# Which of the crystals that contain magnesium comes closest to the wanted effective electron mass

The goal is an effective electron mass of 0.14 mₑ, within 0.01 mₑ, among 11 crystals that contain magnesium. The candidates are calculated one by one with GLLB-SC in GPAW 26.7.0. Before these calculations, all structures were relaxed with PBEsol.

Earlier calculations already give the minimum direct gap of each candidate, as listed in the table below.

| candidate | structure | minimum direct gap (eV) |
|---|---|---|
| Mg5HgTe5S | Cm | 2.614 |
| SrMgSe2 | R-3m | 4.533 |
| Mg3Te2Se | I-4m2 | 4.232 |
| MgCdSe2 | R-3m | 1.898 |
| MgZnSe2 | R-3m | 1.562 |
| MgCd2HgTe4 | Cm | 1.497 |
| CaMg2Bi2 | P-3m1 | 1.435 |
| MgScSe2I | I-4m2 | 3.782 |
| MgO | rock salt | 8.275 |
| Mg2PBr | P-6m2 | 2.888 |
| Mg3AsH3 | Pm-3m | 4.776 |

To pick candidates, we rely on what earlier results for crystals that contain magnesium show: those with a larger minimum direct gap mostly also have a larger effective electron mass.

The first candidate is MgCdSe2, and its effective electron mass comes out as 0.26 mₑ. That is too high, so a crystal with a smaller minimum direct gap is next: CaMg2Bi2, whose minimum direct gap is 1.435 eV. It gives 0.07 mₑ. A linear estimate based on the last two results points to a minimum direct gap of about 1.606 eV. Among the candidates still open, MgZnSe2 (1.562 eV) is nearest, giving 0.25 mₑ. Because the result is too high, we choose MgCd2HgTe4 next, whose minimum direct gap of 1.497 eV is smaller. Its value is 0.10 mₑ. The search is closed without a match. In the course of four runs, the computed results and the search rule together indicated that the crystal we want should have a minimum direct gap between 1.497 eV and 1.562 eV, yet none of the candidates still left to try has a minimum direct gap in that span. The closest we came was with MgCd2HgTe4, at 0.10 mₑ.